A target density among crystals of space group R-3m

We are looking among 9 crystals of space group R-3m for one with a density of 4.1 g/cm³, give or take 0.2 g/cm³. Each candidate is calculated separately with PBEsol in the unnamed code. For all candidates the mean atomic mass is known in advance:

| candidate | mean atomic mass (u) |
|---|---|
| GdSiO | 67.11 |
| ZnBe6Ni | 22.27 |
| ZrTiN2 | 41.78 |
| KGdTe2 | 112.89 |
| BaPb3 | 189.73 |
| HfNb3O8 | 48.77 |
| Al4C3 | 20.57 |
| Hf2Ti2C3N | 62.84 |
| CoNi2RuSi8 | 41.84 |

Among crystals of space group R-3m, a higher mean atomic mass has mostly gone with a higher density in earlier results. That guides which candidate we try. The first candidate is Hf2Ti2C3N, and its density comes out as 9.6 g/cm³. Above the target, so a lower mean atomic mass is next: Al4C3 with 20.57 u. Result: 3.0 g/cm³. The linear estimate from the last two results is a mean atomic mass of about 27.61 u. Of those left, ZnBe6Ni is nearest at 22.27 u: 4.2 g/cm³. That matches the target 4.1 g/cm³ within the tolerance, so this is the crystal we wanted.